Candidates from a set of 13 crystals that contain barium are calculated one at a time with PBEsol in VASP, until one shows a Debye temperature of 253 K within 10 K. The following table gives the mean atomic mass of each candidate, available before the search.

| candidate | structure | mean atomic mass (u) |
|---|---|---|
| Ba2SnS3 | P-3m1 | 81.59 |
| Ba4Te3Se | Pm-3m | 126.39 |
| Ba2SnPbO6 | Fm-3m | 69.66 |
| Ba4Se3S | Pm-3m | 102.29 |
| BaCaHf2O6 | P4/mmm | 63.04 |
| Ba2TiTaO6 | Fm-3m | 59.95 |
| BaSr2Ti3O9 | P-3m1 | 40.01 |
| BaNa4S2Cl2 | P4/mmm | 40.48 |
| BaCd3F8 | Pm-3m | 52.21 |
| BaAgAs | P-6m2 | 106.71 |
| BaLa2ZrO6 | P2_1/c | 60.24 |
| Ba3SeS2 | P-3m1 | 92.51 |
| BaPb3F8 | Pm-3m | 75.91 |

Earlier results for crystals that contain barium show that those with a higher mean atomic mass mostly have a lower Debye temperature, and this trend guides the choice among the candidates.

A first calculation for Ba2TiTaO6 gives 526 K. The value exceeds the target, and we choose BaAgAs, whose mean atomic mass is higher at 106.71 u. It gives 239 K. The last two results place the target at a mean atomic mass of about 104.43 u on a straight line. Nearest among the remaining crystals is Ba4Se3S (102.29 u), which gave 222 K. For Ba4Se3S, the value departs from the target instead of approaching it, so mean atomic mass only partly guides the choice. We proceed with further candidates. To bring the value up, we select Ba3SeS2, whose mean atomic mass of 92.51 u is lower, and obtain 238 K. A linear estimate from the last two points suggests a mean atomic mass near 83.34 u. The closest remaining candidate is Ba2SnS3, at 81.59 u, giving 252 K. This crystal therefore matches the target of 253 K, and the search stops after five runs.